The question is which pressure brings the lattice parameter c of Sc2Ni2SnTe (R3m) to 20.660 Å within 0.030 Å. It is answered by runs with PET-OMat-S in UPET. The available settings are limited to 0, 3, 6 and 9 GPa.

The search begins at 0 GPa, which gives 21.215 Å.

So far the value is too high. It is known that pressure usually shortens the lattice parameters. This points to 3 GPa as the next setting. The result is 21.000 Å.

Joined by a straight line, the last two runs reach the target at about 7.7 GPa. So the next run is at 9 GPa, the nearest setting available. It gives 20.650 Å.

The result is close enough to the target. No further runs are needed.